Controlling the strain normal to the plane of LaS (rock salt) with the biaxial strain in the (001) plane: a worked exercise

Exercise: find the biaxial strain in the (001) plane for which the strain normal to the plane of LaS (rock salt) equals −0.19 % to within 0.04 %. We use PBEsol, as implemented in the unnamed plane-wave code. The calculations are limited to the settings -2, -1, +1 and +2 %.

The first run is at −2 %. It gives 0.41 %. Physics helps here: a crystal that is stretched in a plane usually gets thinner across it. The current value is too high. So we move to +1 %. Its result is −0.21 %. The tolerance is met. The search took two runs.